Finding among films with (11-20) faces that contain sulfur a crystal with a target ionisation energy

Out of 8 films with (11-20) faces that contain sulfur, the aim was to find one with an ionisation energy of 6.457 eV, allowing 0.060 eV. Candidates were calculated one after another with HSE03 in VASP. We took the crystal structures as previously relaxed with PBEsol. The table below lists the band gap of each candidate, taken from earlier calculations.

| candidate | crystal structure | film | band gap (eV) |
|---|---|---|---|
| Zn2TeS(11-20) | P3m1 | 6.1 Å | 2.821 |
| Be3CdSeS3(11-20) | R3m | 9.0 Å | 2.451 |
| CdPbSeS(11-20) | R3m | 8.2 Å | 1.784 |
| CdZnS2(11-20) | P3m1 | 3.9 Å | 3.551 |
| NaCrS2(11-20) | P-3m1 | 7.0 Å | 1.238 |
| Pb4SeS3(11-20) | R-3m | 4.2 Å | 2.146 |
| Pb5TeSe2S2(11-20) | R-3m | 8.6 Å | 1.483 |
| LiAlS2(11-20) | P3m1 | 7.5 Å | 3.514 |

The choice was guided by earlier results for films with (11-20) faces that contain sulfur: among them, a larger band gap mostly came with a higher ionisation energy.

The first candidate was CdPbSeS(11-20), whose ionisation energy came out as 5.200 eV. The last value fell short of the target, so LiAlS2(11-20), with its larger band gap of 3.514 eV, was calculated next, giving 6.731 eV. Since the last result was too high, a candidate with a smaller band gap was taken. For Be3CdSeS3(11-20) (2.451 eV), 5.817 eV was obtained. The value lay below the target, so the search moved to a larger band gap. For Zn2TeS(11-20), with 2.821 eV, the calculation gave 6.036 eV. After four runs, the search was stopped. The results gathered and the guiding rule placed the band gap of the wanted crystal between 2.821 eV and 3.514 eV, but no remaining candidate had a value there. Of the crystals computed, LiAlS2(11-20) came closest, with 6.731 eV.